Among 13 films that contain phosphorus, we look for one with a surface energy of 0.743 J/m², within 0.070 J/m². The surface energy is calculated with r2SCAN using GPAW, for one candidate after another. For each candidate, the mean nearest-neighbour distance is known from earlier calculations:

```
candidate       crystal structure    film  mean nearest-neighbour distance (Å)
Al3As2P(100)                I-4m2   4.0 Å                                2.341
Al2BAsP2(100)               I-4m2   9.1 Å                                2.194
CoP(100)                     Pnma  12.5 Å                                2.177
SrCaPCl(110)               P4/mmm  15.2 Å                                2.878
AlIn2As2P(010)               Imm2  12.5 Å                                2.492
Al2PN(11-20)                 P3m1   5.2 Å                                1.961
ZnSiAsP(010)                   Cc   7.7 Å                                2.297
In2AsP(11-20)                 R3m   8.4 Å                                2.554
BP(110)               zinc blende   6.4 Å                                1.913
Ga2AsP(11-20)                 R3m   4.0 Å                                2.332
Sr3P4(010)                   Fdd2   4.3 Å                                2.586
Cd2PCl(11-20)                P3m1   4.3 Å                                2.464
B3AsP2(11-20)                P3m1   6.5 Å                                1.935
```

Earlier results for films that contain phosphorus show that those with a larger mean nearest-neighbour distance mostly have a lower surface energy, and this guides the choice of candidates. First we calculate AlIn2As2P(010) and obtain 0.612 J/m². Below the target: a smaller mean nearest-neighbour distance is needed, and Cd2PCl(11-20), at 2.464 Å, gives 0.207 J/m². The result for Cd2PCl(11-20) moved away from the target, against the rule of thumb. So the mean nearest-neighbour distance is not all that counts. The search continues. As the value falls short of the target, a crystal with a smaller mean nearest-neighbour distance is chosen next. This is Al2BAsP2(100), at 2.194 Å, and the result is 0.853 J/m². A linear estimate from the two most recent results suggests a mean nearest-neighbour distance of roughly 2.240 Å. The closest candidate left is ZnSiAsP(010), at 2.297 Å, which yields 0.872 J/m². ZnSiAsP(010) does not behave as the rule of thumb predicts, since its result moved away from the target. So other factors besides the mean nearest-neighbour distance play a part, and the search continues. Being above the target, this result points to a crystal with a larger mean nearest-neighbour distance. Al3As2P(100), whose mean nearest-neighbour distance is 2.341 Å, gives 0.724 J/m². This matches the target within the tolerance, so this crystal is the one we were looking for.